Our question concerns TiRu2W (P4/mmm): what biaxial strain in the (001) plane brings its volume per atom to 14.743 Å³, give or take 0.040 Å³? To find out, we run PBEsol calculations in VASP 6.6.1. Keep in mind that runs are available only at -3, -1.5, 0, +1.5 and +3 %, so the answer has to be one of these values.

The first calculation, at 0 %, yields 14.313 Å³. Since the value is too low and stretching a crystal usually gives it more volume, there is no need to test settings on the other side. The next run, at +3 %, produces 14.720 Å³. Since the value now falls within the tolerance, no further runs are needed, and the search finishes after two runs.